### Pressure as a control parameter for the minimum optical phonon frequency of AlCu2Au (Heusler)

The aim here is to find the pressure at which the minimum optical phonon frequency of AlCu2Au (Heusler) equals 153.5 cm⁻¹ to within 1.0 cm⁻¹. The calculations use PBEsol as implemented in VASP. Calculations are available only at 0, 2.5, 5 and 7.5 GPa.

At 7.5 GPa, the starting point, the value is 173.9 cm⁻¹.

A value that is too high at the extreme setting of the range leaves only one direction open. The search continued with 5 GPa and obtained 168.1 cm⁻¹.

A linear estimate from the last two runs places the target near −1.3 GPa. The closest setting that can be used is 0 GPa, and it yields 154.1 cm⁻¹.

The result is close enough to 153.5 cm⁻¹ to lie within the tolerance, so the search stops here.